Tuning NaH (rock salt) to a target lattice parameter a by way of the pressure

For NaH (rock salt), the pressure is varied until the lattice parameter a is 4.4478 Å within 0.0300 Å. Each run is a PBE calculation in Quantum ESPRESSO 7.5. The settings open to us are limited to 0, 3, 6 and 12 GPa.

A first calculation at 0 GPa yields 4.8344 Å.
Current result too high, and pressure usually shortens the lattice parameters, so the search moves to 3 GPa. Result: 4.6674 Å.
By a straight line through the last two points, the target lies at about 6.9 GPa. The run at 6 GPa, the closest setting available, gives 4.5490 Å.
The step helped but fell short. Continuing to 12 GPa gives 4.3813 Å.
No setting meets the target of 4.4478 Å. The results of 6 GPa and 12 GPa, neighbouring settings, lie on either side of it, but neither is within the tolerance. Closest is 12 GPa, with 4.3813 Å. A straight line between the two results reaches 4.4478 Å at about 9.6 GPa.